PBE+D4 calculations in VASP are used to find the pressure at which Si3N4 (Fd-3m) has a mean nearest-neighbour distance of 1.7957 Å, to within 0.0010 Å. The available settings are 0, 4, 8 and 16 GPa, and no runs can be made at other values.

Initial setting 0 GPa gives 1.8032 Å. The value so far is too high. Since pressure usually brings the atoms closer together, the next setting is 8 GPa, which gives 1.7874 Å. Drawing a straight line through the last two results gives about 3.8 GPa. 4 GPa is the nearest setting and yields 1.7951 Å. That lies close enough to the target of 1.7957 Å, and the search stops here after three runs.